Among 11 crystals of the CsCl type, we looked for an entropy at 298 K of 36.1 J/(K·mol of atoms) to within 1.0 J/(K·mol of atoms), calculating one candidate at a time with PET-OMAD-S in UPET.

For each candidate, the mean atomic mass was known beforehand:

\begin{tabular}{lr}
\hline
candidate & mean atomic mass (u) \\
\hline
LuPd & 140.69 \\
MgSc & 34.63 \\
GaRu & 85.40 \\
BaZn & 101.36 \\
RbI & 106.18 \\
InNi & 86.76 \\
GaNi & 64.21 \\
ZrZn & 78.30 \\
AlNi & 42.84 \\
BeCu & 36.28 \\
ZnAu & 131.18 \\
\hline
\end{tabular}

We used a trend from earlier results for crystals of the CsCl type: those with a higher mean atomic mass mostly have a higher entropy at 298 K.

The search began with BaZn. Its entropy at 298 K was 52.9 J/(K·mol of atoms). The value was above the target. We moved to a lower mean atomic mass and took AlNi (42.84 u), which gave 26.5 J/(K·mol of atoms). A straight line through the last two results put the target at a mean atomic mass of about 64.12 u. The nearest remaining candidate was GaNi (64.21 u), which gave 36.3 J/(K·mol of atoms). The result was within the tolerance, and the search ended with this crystal.